# On the choice of strain along [001] under uniaxial stress for a given maximum atomic spin moment of Li2VCrO4 (C2/m)

The aim is to find the strain along [001] under uniaxial stress at which the maximum atomic spin moment of Li2VCrO4 (C2/m) reaches 2.559 μB, within 0.006 μB. This is determined by a series of PBE calculations in VASP 6.6.1. Calculations are available only at the following settings: -3, -1.5, 0, +1.5 and +3 %.

The initial setting is 0 %. This gives 2.592 μB. As the result exceeds the target and its dependence on the setting is not yet known, a second point is taken at +1.5 %, which gives 2.620 μB. A linear estimate from the last two runs places the target near -1.8 %. The closest setting available is -1.5 %, which yields 2.558 μB. With this result inside the tolerance, the search is complete after three runs.

The following table summarises all runs in the sequence in which they were performed.

| strain (%) | max. spin moment of an atom (μB) |
|---|---|
| 0 | 2.592 |
| 1.5 | 2.620 |
| -1.5 | 2.558 |